# Locating the biaxial strain in the (001) plane at which AlGa2InO6 (Cm) reached the desired minimum direct gap

For AlGa2InO6 (Cm), the aim was to find the biaxial strain in the (001) plane at which the minimum direct gap came to 2.33 eV, to within 0.01 eV. This was done by calculations with PBEsol, using VASP. Calculations could be performed at 0, +0.5, +1 and +1.5 %, and at these settings alone.

The value obtained in the first run, at 0 %, was 2.41 eV. The first run used the extreme setting at one end of the available range, and its value was already too high. Only settings on one side of it could therefore bring the value down, and the next run used +1 %, which gave 2.25 eV. By a linear estimate through the last two points, the target lay at about +0.50 %. At +0.5 %, the nearest setting that could be used, the result was 2.33 eV. With this value inside the tolerance, the search was complete after three runs.